For 12 crystals that contain yttrium, SevenNet-0 calculations in SevenNet 0.13.0 determine the formation energy one crystal at a time until one matches -1.47 eV/atom within 0.10 eV/atom. Earlier calculations give the mean nearest-neighbour distance of each candidate, listed below.

```
candidate,mean nearest-neighbour distance (Å)
YNiBi (half-Heusler),2.81
YSc4AlGaN7 (Cm),2.15
NdY2ClO4 (P4/mmm),2.39
YTaSiGeO8 (I-4m2),1.79
Y4SiO8 (C2/m),2.04
YAl3 (Fm-3m),2.92
YPb2 (Cmce),3.20
Y2AlGa2N5 (R3m),2.23
YScTaNbO8 (C2),1.97
YSc3InN5 (R3m),2.30
Y2Zr3Al3 (Amm2),2.97
Ba2YNbO6 (Fm-3m),2.25
```

For crystals that contain yttrium, earlier results link a larger mean nearest-neighbour distance to a higher formation energy in most cases, and the choice of the next candidate follows this trend.

We start with YTaSiGeO8, whose formation energy comes out as -2.65 eV/atom.

Too low, so we choose Y2AlGa2N5, whose mean nearest-neighbour distance is larger at 2.23 Å. Its result is -0.81 eV/atom.

A linear estimate from the last two results places the target near a mean nearest-neighbour distance of 2.07 Å. The closest remaining candidate is Y4SiO8, at 2.04 Å, which yields -3.22 eV/atom.

The last two results, joined by a straight line, point to a mean nearest-neighbour distance of about 2.18 Å. Of the candidates left, YSc4AlGaN7 lies closest with 2.15 Å. It gives -1.49 eV/atom.

With this result inside the tolerance, the search is complete.